Here we search among 10 crystals that contain sulfur for a mean nearest-neighbour distance of 2.2611 Å. A result within 0.0200 Å counts as a match. We calculate the candidates one after another with PET-OMat-S in UPET.

We already know the mean atomic mass of every candidate. It is shown in the table below.

```
candidate	mean atomic mass (u)
Ga2CS (R3m)	46
Ti2CS (P6_3/mmc)	35
V2NiS4 (C2/m)	41
V2S5 (Cmmm)	37
Zn3CdTeSeS2 (Pmm2)	72
CuS (rock salt)	48
Mg8Te2Se3S3 (P3m1)	49
Nb2B2SO7 (Cm)	29
In2FeS4 (spinel)	59
Zn4HgSnS6 (P-3m1)	64
```

Let us use what is already known about crystals that contain sulfur. For these crystals, earlier results show that a higher mean atomic mass mostly comes with a larger mean nearest-neighbour distance, and this helps us decide which candidate to try. To begin, we calculate Zn4HgSnS6 and obtain a mean nearest-neighbour distance of 2.5665 Å. To bring the value down, a crystal with a lower mean atomic mass is needed. Mg8Te2Se3S3, with a mean atomic mass of 49 u, gives 2.5506 Å. Since the value exceeds the target, the next candidate should have a lower mean atomic mass. The calculation for Ti2CS, whose mean atomic mass is 35 u, gives 2.2481 Å. This falls within the tolerance, so the search is complete after three runs, and this crystal is our answer.